Let us find, among 14 crystals of space group P3m1, one whose volume per atom is 19.4 Å³ within 0.8 Å³. We calculate the candidates one by one with PBEsol in VASP.

To guide the choice, we use the mean atomic mass, which is known for all candidates:

| candidate | mean atomic mass (u) |
|---|---|
| LiCuBrF | 42 |
| TiTa2MoC2 | 88 |
| Al6SbAs2P3 | 44 |
| Ge5Sn3 | 90 |
| MgCd5Se6 | 88 |
| InNi2AuBi | 128 |
| Ti2Mo2CN3 | 43 |
| CdPb2Te2Se | 143 |
| In3SbAs2 | 103 |
| Bi4P2Te5Se | 135 |
| Ti3Ta2NbC6 | 56 |
| Sr4Al3InSn4 | 85 |
| AgRhRu2 | 103 |
| Zn8SeS7 | 52 |

Earlier results for crystals of space group P3m1 show that those with a higher mean atomic mass mostly have a larger volume per atom. We use this to guide the choice.

As a first try we take LiCuBrF. The calculated volume per atom is 17.4 Å³. This is too low, so a crystal with a higher mean atomic mass is chosen next: Zn8SeS7, with a mean atomic mass of 52 u. It gives 19.6 Å³. The result is close enough, so the search can stop here with this crystal.